**Finding the biaxial strain in the (001) plane that gives MgCdPb2O4 (I4mm) a chosen volume per atom**

Calculations with rVV10 in the unnamed plane-wave code seek the biaxial strain in the (001) plane at which the volume per atom of MgCdPb2O4 (I4mm) equals 18.128 Å³, within 0.020 Å³. Calculations are available only at -0.8, 0, +0.8 and +1.6 %.

At 0 %, the first result is 18.265 Å³.

The last result was too high. In general, stretching a crystal usually gives it more volume. This led to -0.8 % as the next setting, with a result of 18.139 Å³.

This is close enough to the target. The search took two runs in all.